## Finding a crystal with a chosen surface energy among films with (001) faces that contain niobium

The search looks among 15 films with (001) faces that contain niobium for one with a surface energy of 1.84 J/m², to within 0.08 J/m². Candidates are calculated one after the other with PBEsol in VASP 6.6.1.

The table below lists the mean nearest-neighbour distance of every candidate, taken from earlier calculations.

\begin{tabular}{lrrr}
\hline
candidate & crystal structure & film & mean nearest-neighbour distance (Å) \\
\hline
Hf2NbC3(001) & I4/mmm & 20.4 Å & 2.23 \\
ZrNb(001) & P2\_1/m & 17.0 Å & 2.79 \\
Nb3CN2(001) & Immm & 14.1 Å & 2.14 \\
NbCoO4(001) & C2/m & 12.2 Å & 1.84 \\
NbInO4(001) & P2/c & 10.3 Å & 1.93 \\
Ti2NbCN2(001) & Immm & 4.6 Å & 2.09 \\
HfNb2CN2(001) & Immm & 14.1 Å & 2.16 \\
Nb(001) & bcc & 9.8 Å & 2.76 \\
Ti2Ta2Nb2C3(001) & C2/m & 7.2 Å & 2.11 \\
MgNb2O5(001) & Cmcm & 4.9 Å & 1.88 \\
NbPdSi(001) & Pnma & 14.8 Å & 2.50 \\
LaNbO4(001) & I4\_1/a & 11.5 Å & 1.95 \\
Hf2NbN3(001) & Cmcm & 6.7 Å & 2.15 \\
NbIrSi(001) & Pnma & 7.3 Å & 2.46 \\
TaNb2CN2(001) & Immm & 9.4 Å & 2.12 \\
\hline
\end{tabular}

The choice is guided by a trend seen in earlier results for films with (001) faces that contain niobium: those with a larger mean nearest-neighbour distance mostly show a higher surface energy.

The calculation for MgNb2O5(001), the first candidate, gives 0.69 J/m². The result is below the target. The next candidate, Hf2NbC3(001), has a larger mean nearest-neighbour distance of 2.23 Å and gives 1.91 J/m². Since the value is within the tolerance, this crystal is the answer, and no further crystals need to be checked.